The question was at which biaxial strain in the (0001) plane the density of SiC (R3m) reaches 3.05 g/cm³, to within 0.01 g/cm³. I've tried to answer it with Tersoff calculations in LAMMPS 22 Jul 2025. I should mention that I'm limited to 0, +1.5, +3 and +4.5 %, and runs at any other setting aren't possible.

To begin with I did a run at 0 % and got 3.21 g/cm³. So far the value had come out too high. As stretching a crystal usually lowers its density, the sensible next step was +1.5 %, and that run gave 3.13 g/cm³.

A linear estimate from the last two points puts the target at roughly +3.0 %, so the next run was at +3 %, the closest available setting, giving 3.05 g/cm³. That falls within the tolerance, so no further runs were needed.